The goal is to find which of 12 films with (110) faces has an ionisation energy of 5.81 eV, within 0.07 eV. The ionisation energy is calculated with PBE in VASP, one candidate at a time. These calculations start from structures that had already been relaxed with PBEsol.

Earlier calculations provide the band gap of all candidates. These values are listed below.

| candidate | crystal structure | film | band gap (eV) |
|---|---|---|---|
| HfSiO4(110) | I4_1/amd | 9.3 Å | 4.514 |
| InP(110) | zinc blende | 12.5 Å | 1.139 |
| BN(110) | – | 8 Å, B at the surface | 2.450 |
| ScIn2N3(110) | – | 11 Å, Sc at the surface | 0.628 |
| Sb4Te3Se3(110) | P-1 | 7.0 Å | 0.682 |
| BaSrF4(110) | – | 8 Å, Ba at the surface | 5.337 |
| ZnS(110) | zinc blende | 13.3 Å | 2.424 |
| CdS(110) | zinc blende | 8.2 Å | 1.750 |
| SrF2(110) | fluorite | 14.3 Å | 5.528 |
| InAgS2(110) | I-42d | 8.2 Å | 1.272 |
| CsCl(110) | rock salt | 7.3 Å | 3.964 |
| CdGeP2(110) | I-42d | 6.1 Å | 0.613 |

The choice of candidate follows earlier results. For films with (110) faces, the band gap and the ionisation energy mostly rise together. The first candidate is ZnS(110). Its ionisation energy comes out as 6.01 eV. The value lies above the target. A crystal with a smaller band gap is therefore next. This is CdS(110), at 1.750 eV. The result is 5.97 eV. This result is too high. So the next candidate should have a smaller band gap. I chose InAgS2(110), with a band gap of 1.272 eV. It gives 5.81 eV. This crystal meets the target. No further candidates need to be checked.